At which strain along [0001] under uniaxial stress does the volume per atom of Ge3Sn (R3m) reach 25.892 Å³, within 0.030 Å³? Calculations with PET-MAD-S 1.6 in UPET answer this. We can run the calculation at -2, -1, 0, +1 and +2 % only.

Start at 0 %. The result is 26.129 Å³. The current value is too high. Physics tells us that stretching a crystal usually gives it more volume. This points to -1 %, which gives 26.008 Å³. From the last two runs, a straight line puts the target at about -2.0 %. The nearest setting is -2 %. There we get 25.878 Å³. This meets the target 25.892 Å³. No further runs are needed.

For reference, the table below shows each run in turn.

```
strain (%)  volume per atom (Å³)
0                         26.129
-1                        26.008
-2                        25.878
```